## Finding the pressure that gives La2AlGaO6 (P4/mmm) a chosen density

To find the pressure at which La2AlGaO6 (P4/mmm) has a density of 7.243 g/cm³ within 0.010 g/cm³, runs at several settings are calculated with PBEsol in Quantum ESPRESSO. Calculations are available only at 0, 2.5, 5 and 7.5 GPa.

At 0 GPa, the first calculation gives 6.999 g/cm³. The value found up to this point is too low. Pressure raises the density, so the search moves to 5 GPa, where the result is 7.166 g/cm³. Drawing a straight line through the last two results puts the target near 7.3 GPa. The run is made at 7.5 GPa, the nearest available setting, and gives 7.244 g/cm³. The target is reached within the tolerance, and the search finishes here.